Which of these 13 crystals that contain zinc has a minimum direct gap of 0.71 eV? We accept anything within 0.10 eV and check candidates one by one with PBE calculations in GPAW. Before any of this, the structures had already been relaxed with PBEsol.

Here is the mean atomic mass of each candidate, known before the search starts.

| candidate | mean atomic mass (u) |
|---|---|
| ZnBe3SeO3 (Pm) | 27 |
| Mg2Zn3Cd3O8 (P3m1) | 44 |
| MgZn2O3 (C2/m) | 34 |
| Zn2NCl (Pna2_1) | 45 |
| MgZnAs2O7 (C2) | 32 |
| Zn5Cd3S8 (P3m1) | 58 |
| Na2ZnSiO4 (C222_1) | 25 |
| CaZnCd2F8 (Immm) | 40 |
| Mg3Zn2Se5 (C2/m) | 60 |
| Zn4TeSe2S (P3m1) | 72 |
| Mg2Zn3CdO6 (R3) | 38 |
| MgZnSi2N4 (P2_1) | 25 |
| ZnSO4 (F-43m) | 27 |

To choose the next candidate, we lean on earlier results for crystals that contain zinc, which show that those with a higher mean atomic mass mostly have a smaller minimum direct gap.

First up is MgZnAs2O7, with a minimum direct gap of 2.85 eV. The result exceeds the target, so a higher mean atomic mass is needed. Mg3Zn2Se5 has 60 u and gives 0.57 eV. If we draw a straight line through the last two points, the target sits near a mean atomic mass of 58 u. The nearest remaining candidate is Zn5Cd3S8, at 58 u, which gives 1.34 eV. One thing to write down before we move on: this search finished without a hit. The rule we searched by and the numbers so far both point to a mean atomic mass between 58 u and 60 u, yet none of the candidates left untried has one in that range. Of everything we ran, Mg3Zn2Se5 came closest, at 0.57 eV.